At which biaxial strain in the (010) plane does Ti2Nb3Mo3 (Pmm2) attain a density of 8.344 g/cm³, within 0.010 g/cm³? r2SCAN calculations in VASP 6.6.1 address this. The accessible settings are limited to -1.2, 0, +1.2 and +2.4 %.

The first run, at 0 %, gives 8.263 g/cm³. The value so far is too low. Since stretching a crystal usually lowers its density, the next run uses -1.2 % and gives 8.345 g/cm³. Agreement with the target of 8.344 g/cm³ is within the tolerance, which concludes the search after two runs.